This section searches for the pressure that brings the mean nearest-neighbour distance of Mn2SeS (P-6m2) to 2.2875 Å, within 0.0090 Å. All runs use PBEsol in VASP. We can only run the calculations at 0, 5, 10, 15 and 20 GPa.

At 20 GPa, our first run yields 2.2696 Å.

The current value is too low, and pressure usually brings the atoms closer together. The next setting is therefore 15 GPa. It returns 2.2919 Å. We reach the target at 15 GPa, with a result of 2.2919 Å, after two runs.